### Tuning the density of LaMnO3 (R-3c) by varying the pressure

I wanted to know at which pressure the density of LaMnO3 (R-3c) would come to 7.30 g/cm³, within 0.02 g/cm³. This was worked out with PBEsol calculations in the unnamed plane-wave code. We were able to run the calculations at 0, 0.3, 0.7, 1.5, 3, 5 and 7.5 GPa and at no other settings.

The first run, at 0 GPa, gave 6.96 g/cm³.

At this point the value was too low. From physics, pressure raises the density. Following this, 0.7 GPa was run next and gave 7.00 g/cm³.

The last two runs, joined by a straight line, pointed to about 5.95 GPa. Since the nearest available setting was 5 GPa, the run was made there. It gave 7.20 g/cm³.

A linear estimate from the last two runs put the target at about 7.15 GPa. The closest setting available was 7.5 GPa, and the run there gave 7.31 g/cm³.

As this was close enough to 7.30 g/cm³, the search was finished.

The table below gives every run that was made, in the order in which it was done.

```
pressure (GPa)  density (g/cm³)
0                          6.96
0.7                        7.00
5                          7.20
7.5                        7.31
```